A crystal of the required elastic constant C13 among crystals of space group P3m1

Out of 10 crystals of space group P3m1, the aim was to find one with an elastic constant C13 of 101.6 GPa, allowing 5.0 GPa. Candidates were calculated one after another with MACE-MPA-0 in MACE 0.3.16. From earlier calculations, the volume per atom was available for all candidates, as shown here.

\begin{tabular}{lr}
\hline
candidate & volume per atom (Å³) \\
\hline
Ni2Pt2IrSi4 & 15.01 \\
Si2GeC3 & 11.11 \\
SrZrCO & 18.99 \\
Ta2Nb3CN4 & 11.07 \\
Co5Pt3SiGe3 & 13.26 \\
Al2Ga4As5P & 23.16 \\
Ga3SbAs4 & 26.05 \\
Ni2Ir5Si2Ge2 & 14.07 \\
In2Au4Pd3Sb3 & 23.70 \\
Co3Ru2W & 12.95 \\
\hline
\end{tabular}

For crystals of space group P3m1, earlier results indicated that a larger volume per atom mostly went with a lower elastic constant C13. We used this to choose among the candidates.

The first candidate was Al2Ga4As5P, whose elastic constant C13 came out as 41.2 GPa. Since the value was below the target, the search moved to a smaller volume per atom with SrZrCO, at 18.99 Å³, which gave 73.4 GPa. From the last two results, a linear estimate gave a volume per atom of about 15.34 Å³. Of those not yet calculated, Ni2Pt2IrSi4 was nearest at 15.01 Å³. It gave 102.1 GPa. This crystal fell within the tolerance, so the search was complete after three runs.